The target is a Fermi velocity of 3.924 ×10⁵ m/s for NbSbBr (P3m1), with a tolerance of 0.030 ×10⁵ m/s. We vary the biaxial strain in the (0001) plane and compute each setting with WC in ABINIT 10.8.3. A relaxation with PBE+D3(BJ) precedes these calculations and fixes the structures. Runs are possible only at -1, -0.5, 0, +0.5 and +1 %, and the search therefore stays within this set.

At 0 %, the first calculation yields 3.618 ×10⁵ m/s.

The result falls short of the target. We test −1 % to learn which way the value moves and get 3.915 ×10⁵ m/s. The result meets the target of 3.924 ×10⁵ m/s within the tolerance, so the search stops here.